The aim was to find the strain along [0001] under uniaxial stress at which the minimum direct gap of AlIn2N3 (P-3m1) reached 2.363 eV, within 0.030 eV. Each run was a GLLB-SC calculation in GPAW. Relaxed structures were taken from prior PBEsol calculations. The settings open to the runs were limited to -2.4, -1.2, 0, +1.2 and +2.4 %.

The starting point was 0 %, where the value came out as 2.131 eV. The value was below the target. With only one run the direction was unknown, so a second run followed at +1.2 %, giving 1.979 eV.

Reversing direction, the next run was made at -1.2 %, giving 2.253 eV. The straight line through the two latest points met the target at about -2.2 %. At -2.4 %, the nearest available setting, the result was 2.360 eV. Since this lay within the tolerance, the search was complete.

Every run mentioned above appears in the table below, in the order it was made.

| strain (%) | minimum direct gap (eV) |
|---|---|
| 0 | 2.131 |
| 1.2 | 1.979 |
| -1.2 | 2.253 |
| -2.4 | 2.360 |